Selecting from crystals that contain silver by elastic constant C33

Which of these 17 crystals that contain silver has an elastic constant C33 of 96.31 GPa, within 5.00 GPa? We calculate the elastic constant C33 with PET-OMat-S in UPET 0.3.1, one candidate at a time. The table below lists the volume per atom of each candidate, taken from earlier calculations.

```
candidate,volume per atom (Å³)
Li4InAgSi2 (R-3m),15.512
AlTlAg2S4 (I-4),23.958
NiAgSb2 (P-3m1),20.892
AlAg (NiAs type),16.869
Sr2AgAuSb2 (P-6m2),29.071
TiAlAg2 (P4/mmm),16.940
LiAg2PS4 (I-42m),21.644
Al3Co2Ag (P4/mmm),13.266
CoCu2Ag (R-3m),13.233
Ca3Ag3Sb2P (P-6),23.547
LiAgB2C2 (P-3m1),8.879
Ag4TeS5 (I4/m),19.743
Zn5AlAgSn (R3m),18.240
SrAg2BiP (I4mm),24.762
In3Ag5Au4 (P3m1),18.992
CoCu4Ag2Rh (P4/nmm),13.573
Y2GaAg (P4/mmm),23.551
```

Earlier results for crystals that contain silver show that those with a larger volume per atom mostly have a lower elastic constant C33. We use this to guide the choice.

For Sr2AgAuSb2, our first candidate, the calculation gives 49.67 GPa.

Too low. We therefore choose Y2GaAg, with a smaller volume per atom of 23.551 Å³, and obtain 82.22 GPa.

From the last two results, a straight line suggests a volume per atom of roughly 21.162 Å³. Among the candidates still open, NiAgSb2 is closest with 20.892 Å³. It gives 135.51 GPa.

A linear estimate from the last two results points to a volume per atom near 22.848 Å³. The closest remaining candidate is Ca3Ag3Sb2P (23.547 Å³), which gives 93.18 GPa.

That is within the tolerance, so this crystal is the one we wanted.